Calculations with PBE+D3(BJ) in the unnamed code were used to determine the share of Mo replaced by Re for which Mo4Te3Se2S3 (Cm) reaches a lattice parameter b of 3.289 Å, within 0.008 Å. The available runs are restricted to 0, 25, 50, 75 and 100 %, and intermediate settings were not computed.

We started at 75 %, which gives 3.198 Å.
That falls short of the target. To learn which way to move, we ran a second calculation at 50 %, with a result of 3.252 Å.
From a straight line through the two latest points, the target should lie at about 33 %. The closest setting, 25 %, gives 3.268 Å.
Since the value moved toward the target without reaching it, we went on to 0 %, which yields 3.308 Å.
The search ends without a match. The settings 0 % and 25 % are neighbours, and the target of 3.289 Å falls between their results, yet both miss the tolerance. The closest result, 3.308 Å, comes from 0 %. Interpolating linearly between the two suggests about 12 %.

All of these runs are collected in the following table in the order in which they were carried out.

```
share replaced (%)  b (Å)
75                  3.198
50                  3.252
25                  3.268
0                   3.308
```